This section finds the biaxial strain in the (0001) plane that gives GdYP2 (R-3m) a mean nearest-neighbour distance of 2.8250 Å, within 0.0030 Å. All runs used PET-OMat-S as implemented in UPET. Only -2.4, -1.2, 0, +1.2 and +2.4 % are available as settings for the runs.

Starting at 0 %, we obtain 2.8500 Å. The current result is too high. Because stretching a crystal usually moves its atoms apart, the search moved to -2.4 %, which gave 2.8234 Å. The target was 2.8250 Å, and this result is within the tolerance. The search ended after two runs.